Li4MgZnSiGeO8 (Pm): determination of the pressure required for a specified mean nearest-neighbour distance

The aim is to establish, by PET-OMat-S calculations in UPET 0.3.1, the pressure at which the mean nearest-neighbour distance of Li4MgZnSiGeO8 (Pm) equals 1.788 Å to within 0.001 Å. The settings that can be calculated are 0, 1.5, 3, 4.5 and 6 GPa. Values in between cannot be run.

A first calculation at 3 GPa yields 1.799 Å.

It is known that pressure usually brings the atoms closer together. As the present value is too high, the next run uses 6 GPa, which returns 1.788 Å.

That lies within tolerance, and no further runs are needed.